At which biaxial strain in the (010) plane does the strain normal to the plane of ScVGe4 (F222) reach −0.16 %, to within 0.03 %? Calculations with PBE in VASP answer this. No setting other than -1, -0.5, +0.5 and +1 % can be run.

A first run is made at −0.5 %. It gives 0.17 %. So far the result is too high. It is known that a crystal that is stretched in a plane usually gets thinner across it. The search therefore moves to +0.5 %, which gives −0.17 %. This is close enough, and the search ends.